**Finding the thickness of a hydrogen-capped film with (110) faces that gives Si (diamond) a chosen ionisation energy**

This part searches for a value of the thickness of a hydrogen-capped film with (110) faces that brings the ionisation energy of Si (diamond) to 4.84 eV. Results within 0.02 eV count as a match. The method is PBEsol, and the program is Quantum ESPRESSO. Runs are possible only at the following settings: 3.8, 5.8, 7.7 and 9.6 Å.

The search begins at 9.6 Å. Here the result is 4.68 eV. The first result, taken at the outermost setting, was under the target. The search can only move one way from there, so 7.7 Å followed, giving 4.73 eV. The last step was in the right direction. More of the same change is needed. The run at 3.8 Å gives 5.09 eV. The target is bracketed by the runs at 3.8 Å and 7.7 Å. A run in between, at 5.8 Å, gives 4.84 eV. The target of 4.84 eV is met within the tolerance. The search took four runs.